## Picking a crystal by density of states near the Fermi level among crystals of space group P3m1

Here's a search through 9 crystals of space group P3m1 for a density of states near the Fermi level of 0.866 states/eV per atom (tolerance 0.020 states/eV per atom). Each density of states near the Fermi level is a PBEsol calculation in Quantum ESPRESSO 7.5, done one candidate at a time. From earlier calculations we already know the volume per atom of every candidate:

| candidate | volume per atom (Å³) |
|---|---|
| NiPtIr2 | 13.6 |
| Zr2Cu3Ag | 15.9 |
| InNi3AuBi | 15.3 |
| CoCuAg | 13.0 |
| Zn2SbBr | 28.0 |
| AlCuAg | 14.5 |
| GeSn4C | 26.0 |
| In2NiCu2Au | 15.0 |
| Pb2PH | 22.8 |

Looking at earlier results for crystals of space group P3m1, those with a larger volume per atom tend to have a lower density of states near the Fermi level. I used that to pick candidates. First up: Zn2SbBr, with a density of states near the Fermi level of 0.163 states/eV per atom. The value falls short, so the search moves to a smaller volume per atom. Zr2Cu3Ag, with 15.9 Å³, comes out at 0.655 states/eV per atom. Too low. Moving to a smaller volume per atom, the next candidate is CoCuAg (13.0 Å³), which gives 0.867 states/eV per atom. This crystal fits 0.866 states/eV per atom, which means the search is over after three runs.